## Which of the crystals of space group P4/nmm that contain nitrogen has the elastic constant C13 we want?

Among 8 crystals of space group P4/nmm that contain nitrogen, the aim is one with an elastic constant C13 of 208.0 GPa, give or take 4.0 GPa. The elastic constant C13 is calculated with PBEsol in Quantum ESPRESSO for one candidate after another. As a starting point, here is the formation energy of each candidate from earlier calculations.

```
candidate  formation energy (eV/atom)
TaWN                           -0.860
TaMoN                          -0.917
SrZnNF                         -1.612
CaHfN2                         -1.532
TiVN                           -1.357
ScAlN2                         -1.647
ScInN2                         -0.956
YScN2                          -1.930
```

Previous results offer a hint for crystals of space group P4/nmm that contain nitrogen: where the formation energy is higher, the elastic constant C13 is mostly higher too.

First up is ScAlN2, with a result of 139.9 GPa. Since the value is below the target, ScInN2 follows, its formation energy of -0.956 eV/atom being higher. It returns 130.9 GPa. Here ScInN2 goes the wrong way, which shows that formation energy is not the whole story. The search continues. To bring the value up, a crystal with a higher formation energy is chosen: TaWN, at -0.860 eV/atom. It gives 210.0 GPa. This crystal fits, and the search ends here.